One candidate at a time, calculations with PBEsol+D3(BJ) in GPAW determine the density of states near the Fermi level until one of 8 crystals that contain tellurium gives 0.357 states/eV per atom within 0.009 states/eV per atom. The crystal structures come from an earlier relaxation with a different method, r2SCAN. For every candidate, the mean atomic mass is already known and appears in the table.

```
candidate           mean atomic mass (u)
Cu2HgSnTeSeS2 (Cm)                  89.6
LiGaTe2 (P3m1)                      83.0
CdAu2GeTe4 (Amm2)                  136.2
AgSbTe2 (R-3m)                     121.2
BiSbTe3 (Immm)                     142.7
GaIn2Te2Se (Immm)                  105.6
Cd2TeSe (P4/nmm)                   107.8
GaIn3Te4 (Pmmm)                    115.6
```

For crystals that contain tellurium, earlier results link a higher mean atomic mass to a higher density of states near the Fermi level in most cases. The choice of the next candidate follows this trend.

The first result, for BiSbTe3, is 0.660 states/eV per atom. The result exceeds the target. The search moves to a lower mean atomic mass and takes Cd2TeSe (107.8 u), which gives 0.352 states/eV per atom. Cd2TeSe gives 0.352 states/eV per atom and thus meets the target. This ends the search after two runs.